### Finding the biaxial strain in the (0001) plane that gives TlBiS2 (R-3m) a target minimum direct gap

At which biaxial strain in the (0001) plane does the minimum direct gap of TlBiS2 (R-3m) come to 0.539 eV, within 0.005 eV? Calculations with PBE in FLEUR answer the question. For this question, the data set offers runs at -0.75, 0, +0.75 and +1.5 % and nowhere else.

The first run, at 0 %, gives 0.501 eV. Since the value is too low and one run gives no direction, the next run goes to +0.75 %. It returns 0.467 eV. Drawing a straight line through the last two results, we expect the target at about -0.84 %. The run at -0.75 %, the nearest option, yields 0.538 eV. With this result inside the tolerance, the search is complete.